Screening crystals that contain nitrogen for a given effective hole mass

Among 12 crystals that contain nitrogen, one is sought whose effective hole mass equals 0.911 mₑ within 0.030 mₑ. Each candidate is calculated in turn with RPBE in VASP 6.6.1.

Values of the band gap for the candidates are known from earlier calculations and are collected below.

| candidate | band gap (eV) |
|---|---|
| Al5InN6 (P31m) | 2.9 |
| TaNbN2 (Pc) | 0.5 |
| ScAl2InN4 (R3m) | 1.6 |
| B2PN (P-4m2) | 0.5 |
| YScAl2N4 (R3m) | 0.4 |
| B2PN (P3m1) | 0.6 |
| Sc5GaN6 (P2/m) | 0.4 |
| Ta3NbN4 (C2) | 0.5 |
| AlBN2 (P3m1) | 4.3 |
| Ge2N2O (Cmc2_1) | 2.2 |
| MgGeN2 (P2_1/c) | 2.1 |
| Sc5InN6 (P2/m) | 0.6 |

Earlier results for crystals that contain nitrogen indicate that the band gap and the effective hole mass mostly rise together. Candidates with a larger band gap are therefore expected to have a larger effective hole mass.

For the first candidate, ScAl2InN4, the calculated effective hole mass is 0.693 mₑ.

The result lies below the target, so the search turns to Ge2N2O, whose band gap of 2.2 eV is larger. Its calculated value is 1.436 mₑ.

Drawing a straight line through the two most recent results points to a band gap near 1.8 eV. Among the crystals left, MgGeN2, at 2.1 eV, is nearest, and its result is 0.899 mₑ.

That result is within the tolerance, so this is the crystal that was sought.